Goal: find the strain along [010] under uniaxial stress at which Zr2Ti3 (Cm) has a volume per atom of 19.92 Å³, give or take 0.01 Å³. Method: PET-MAD-S 1.6 in UPET. For this check, the available settings are -0.5, 0, +0.5 and +1 %, so the answer has to come from one of those.

The first calculation, at 0 %, gives 19.96 Å³. Stretching a crystal usually gives it more volume. Given that the value is too high, -0.5 % is the sensible next setting, and it gives 19.92 Å³. That meets the target of 19.92 Å³ within the tolerance. The search is finished.